The aim is to find the share of B replaced by Al at which BN (single layer) has a band gap of 3.30 eV, to within 0.03 eV. Calculations use LAK in VASP. Structures used here come from earlier relaxations with PBE. We can run the calculation at 0, 25, 50, 75 and 100 %, but not at any other setting.

The search begins at 100 %, which gives 3.21 eV. Run one was made at the edge of the available settings. Its value was too low, which leaves settings on one side only. Setting 50 % comes next and gives 3.68 eV.

Since the target falls between the values at 50 % and 100 %, the next run is at 75 %. The result is 3.29 eV. This is within the tolerance, so the search stops here. The runs suggest that exactly 3.30 eV corresponds to about 74.4 %.